The task is to find the strain along [1-100] under uniaxial stress at which WMoO4 (P-6m2) has a uniaxial stress of −1.768 GPa. A result within 0.400 GPa counts. We use PET-MAD-S 1.6+D3(BJ) in UPET. The available settings are -1, -0.5, +0.5 and +1 %. No values in between can be computed here.

We begin with a run at +0.5 %. It returns 2.465 GPa.

We are too high at the moment. Recall that more stretching needs more tensile stress. This points us to −1 %, which gives −4.397 GPa.

Draw a straight line through the last two runs. It reaches the target at about −0.43 %. The nearest available setting is −0.5 %. It gives −2.026 GPa.

That meets the tolerance. No further runs are needed.